A search over crystals of space group Imm2 that contain carbon for a given mean nearest-neighbour distance

The task is to find, among 11 crystals of space group Imm2 that contain carbon, a crystal with a mean nearest-neighbour distance of 1.97 Å, within 0.02 Å. Candidates are calculated one after another with PBE in SIESTA.

The table below lists the candidates together with their mean atomic mass, which is already known.

| candidate | mean atomic mass (u) |
|---|---|
| Si3C2 | 21.66 |
| Hf2Nb3SiCN3 | 71.78 |
| SiC | 20.05 |
| Ti2WCN2 | 53.27 |
| Si2GeSnC2 | 45.26 |
| HfSi2SnC2 | 62.90 |
| Ti3MoCN | 44.26 |
| ZrHfNb3CN4 | 61.65 |
| NaLiC2 | 13.49 |
| Hf2Ti3SiCN3 | 58.27 |
| Zr3Hf2SiCN3 | 71.28 |

In earlier results for crystals of space group Imm2 that contain carbon, the mean atomic mass and the mean nearest-neighbour distance mostly rise together: a higher mean atomic mass goes with a larger mean nearest-neighbour distance. This is used to select the next candidate.

1. The first candidate is Ti3MoCN, and its mean nearest-neighbour distance comes out as 2.05 Å.
2. The value is above the target, which points to a lower mean atomic mass. Accordingly, Si3C2 (mean atomic mass 21.66 u) is calculated and gives 1.98 Å.

This agrees with the target of 1.97 Å within the tolerance, which identifies the crystal sought after two runs.